# Finding the biaxial strain in the (110) plane that gives GaN (zinc blende) the wanted mean nearest-neighbour distance

This memo tracks a search on GaN (zinc blende). The biaxial strain in the (110) plane is varied until the mean nearest-neighbour distance is 1.9603 Å within 0.0010 Å. All runs use r2SCAN in the unnamed plane-wave code. Runs are possible at -1.2, 0, +1.2 and +2.4 % only.

At 0 %, the first calculation gives 1.9476 Å. Current result: too low. From physics, stretching a crystal usually moves its atoms apart. So the search moves to +1.2 %. Result: 1.9539 Å. A linear estimate puts the target near +2.4 %. The run at +2.4 %, the nearest available, gives 1.9600 Å. This is within the tolerance. The search ends after three runs.